We calculate the work function of 11 single layers that contain selenium one by one with WC in SIESTA until one lands within 0.050 eV of 5.572 eV.

The table below lists the mean nearest-neighbour distance of each candidate from earlier calculations.

```json
[
  {"candidate": "TaBiSe4", "mean nearest-neighbour distance (Å)": 2.6395},
  {"candidate": "HfTaSe2S2", "mean nearest-neighbour distance (Å)": 2.5232},
  {"candidate": "HfSnSe4", "mean nearest-neighbour distance (Å)": 2.6909},
  {"candidate": "ReSeS", "mean nearest-neighbour distance (Å)": 2.4509},
  {"candidate": "TaMoSe4", "mean nearest-neighbour distance (Å)": 2.5712},
  {"candidate": "VSe2", "mean nearest-neighbour distance (Å)": 2.4974},
  {"candidate": "TiSnSe4", "mean nearest-neighbour distance (Å)": 2.6052},
  {"candidate": "ZrSnSe4", "mean nearest-neighbour distance (Å)": 2.7082},
  {"candidate": "TaSe2", "mean nearest-neighbour distance (Å)": 2.6036},
  {"candidate": "ReWSe4", "mean nearest-neighbour distance (Å)": 2.5436},
  {"candidate": "ReMoSe4", "mean nearest-neighbour distance (Å)": 2.5334}
]
```

The choice draws on earlier results for single layers that contain selenium: where the mean nearest-neighbour distance is larger, the work function is mostly larger as well.

1. The search begins with ZrSnSe4. Its work function comes out at 5.926 eV.
2. That is too high, so the next candidate has a smaller mean nearest-neighbour distance: TaBiSe4, at 2.6395 Å. It gives 5.545 eV.

The result lies within the tolerance, so this is the crystal we look for, found after two runs.